At which strain along [001] under uniaxial stress does the volume per atom of Pd2Pt2Si3Ge (Pm) reach 14.947 Å³, to within 0.010 Å³? Calculations with PBEsol in VASP are used to find out. Runs are possible at -3, -1.5, 0, +1.5 and +3 % and at no other settings.

Starting at −3 %, we obtain 14.927 Å³. The value so far is too low. Since stretching a crystal usually gives it more volume, the next setting to try is 0 %, which gives 15.043 Å³. Since the target falls between the values at −3 % and 0 %, we try −1.5 %, which lies in between, and obtain 14.983 Å³. No available setting meets the tolerance. The neighbouring settings −3 % and −1.5 % give results on either side of 14.947 Å³, and the closest is −3 %, at 14.927 Å³. Interpolating linearly between them, the target would be reached at roughly −2.5 %.